Using Quantum ESPRESSO with PBEsol, a series of runs is made to locate the pressure at which the lattice parameter a of PtSi4 (Ccce) matches 5.4419 Å to within 0.0050 Å. Runs may be carried out at 0, 2.5, 5 and 7.5 GPa, and at no other settings.

At 2.5 GPa, the starting point, the result is 5.5033 Å. The value so far is too high. Since pressure usually shortens the lattice parameters, the next setting lies on the side this indicates, and 7.5 GPa gives 5.4404 Å. This falls within tolerance, so the search is complete after two runs. An interpolation between runs places the exact value of 5.4419 Å at around 7.38 GPa.